The question here is which of 15 crystals that contain tin has an effective electron mass of 0.133 mₑ, to within 0.030 mₑ. I calculated the effective electron mass of the candidates one after another with PBE, using GPAW.

The minimum direct gap of every candidate is known from earlier calculations and is given in the following table.

```
candidate,structure,minimum direct gap (eV)
Cs2GeSnI6,P4/m,0.5
GeSnTeS,Cm,0.4
Si4GeSn,Imm2,0.3
Ba2TiSnO6,P4mm,2.8
CsSnI2Cl,Pmmm,1.8
Mg4SiGe2SnN8,P1,2.5
SiGe4SnN8,C2/m,1.2
Si3SnO8,Immm,3.2
Ba2SrSn3O9,P-3m1,0.8
HfSiSn2O8,C2,3.1
ZrTiSn2O8,I-4,2.4
Si2GeSnO8,Cmmm,2.2
Cs2CdSnI6,P4/m,1.5
Si3SnO8,Fmm2,3.4
Si2SnCO8,P3,2.7
```

For crystals that contain tin, previous results indicate that the effective electron mass is mostly larger when the minimum direct gap is larger. This guided my selection.

I started the search with Si3SnO8 (Fmm2), whose effective electron mass came out as 0.833 mₑ.

With the result too high, I selected Cs2GeSnI6, which has a smaller minimum direct gap of 0.5 eV. It yielded 0.126 mₑ.

This agrees with 0.133 mₑ within the tolerance, so no further candidates needed to be examined.